The pressure at which ZrTiO4 (P-4m2) has the wanted volume per atom

Which pressure puts the volume per atom of ZrTiO4 (P-4m2) at 10.39 Å³, within 0.05 Å³? Calculations with PET-OMat-S in UPET 0.3.1 settle it. Runs are only available at 0, 2.5, 5 and 10 GPa.

At 10 GPa the result is 10.28 Å³.

Since pressure lowers the volume per atom and the value so far is too low, 5 GPa is the next setting to try. It gives 10.54 Å³. There is no setting that hits 10.39 Å³. It falls between the results of the adjacent settings 5 GPa and 10 GPa, both outside the tolerance. Closest: 10 GPa, with 10.28 Å³. By linear interpolation the target corresponds to about 7.9 GPa.